Find, among 15 films with (010) faces that contain antimony, one with a work function of 4.54 eV within 0.03 eV. Each candidate is calculated in turn with PBEsol in VASP.

From earlier calculations, the candidates have the following values of mean nearest-neighbour distance.

| candidate | crystal structure | film | mean nearest-neighbour distance (Å) |
|---|---|---|---|
| MgIn2Sb(010) | Cm | 4.1 Å | 2.8984 |
| CoSbS(010) | Pmn2_1 | 9.7 Å | 2.2662 |
| InNi2Sb(010) | Pmn2_1 | 6.1 Å | 2.4647 |
| Li2RuSb2(010) | Cmcm | 14.0 Å | 2.7284 |
| B3SbAs2(010) | Imm2 | 5.2 Å | 2.0919 |
| Ga3SbAs2(010) | Imm2 | 6.2 Å | 2.4875 |
| InAlSb2(010) | Cm | 5.6 Å | 2.8933 |
| ScNbGa2Sb2(010) | Amm2 | 3.9 Å | 2.7221 |
| AlInBSb3(010) | Cm | 6.2 Å | 2.4337 |
| Sb2Te3(010) | Immm | 12.5 Å | 2.9464 |
| RuSb2(010) | Pnnm | 16.7 Å | 2.5905 |
| OsSbSe(010) | P2_1/c | 9.5 Å | 2.4686 |
| FeSb2(010) | Pnnm | 16.1 Å | 2.5252 |
| MgSb2(010) | P2_1/m | 6.1 Å | 2.8738 |
| Ga5Sb4As(010) | Cm | 6.4 Å | 2.5691 |

Earlier results for films with (010) faces that contain antimony show mean nearest-neighbour distance and work function mostly moving in opposite directions: a larger mean nearest-neighbour distance, a smaller work function. The next candidate is chosen accordingly.

Candidate 1 is Ga3SbAs2(010), which gives 4.71 eV.

To bring the value down, we choose a larger mean nearest-neighbour distance. RuSb2(010) has 2.5905 Å and gives 4.70 eV.

This is too high, so a crystal with a larger mean nearest-neighbour distance comes next: ScNbGa2Sb2(010), with a mean nearest-neighbour distance of 2.7221 Å. It gives 4.35 eV.

The results so far and the rule guiding the search place the mean nearest-neighbour distance of the wanted crystal between 2.5905 Å and 2.7221 Å. No untried candidate lies in this range, so the search ends without a match. The closest result was that of RuSb2(010), at 4.70 eV.